# Finding the pressure that gives CaSi (Cmcm) a chosen lattice parameter b

At which pressure does the lattice parameter b of CaSi (Cmcm) reach 10.62 Å, within 0.02 Å? Calculations with PET-MAD-S 1.6 in UPET answer this. For this question the available settings are 0, 2, 4, 6 and 8 GPa. No other values can be computed.

The result of the first run, at 0 GPa, is 10.74 Å. Here the value is too high, and pressure usually shortens the lattice parameters. This points to 4 GPa as the next setting, which yields 10.50 Å.

The last two results, joined by a straight line, reach the target at about 2.0 GPa. A run at 2 GPa, the nearest setting, gives 10.61 Å. The result lies within the tolerance, and the search stops here.